## Band gap of Si (diamond) as a function of shear strain ε_xy

At which shear strain ε_xy does the band gap of Si (diamond) reach 0.43 eV, within 0.02 eV? Calculations with r2SCAN in the unnamed plane-wave code answer this. Runs are possible only at 0, +0.29, +0.57, +0.86, +1.14, +1.43, +1.71 and +2 %.

The first run, at +1.71 %, gives 0.49 eV. The value is too high. With one point the direction is unclear. At +1.43 %, the second run gives 0.56 eV. Drawing a straight line through the last two results gives about +1.95 %. The nearest setting we can use is +2 %. There the value is 0.42 eV. This result meets the target. The search stops after three runs.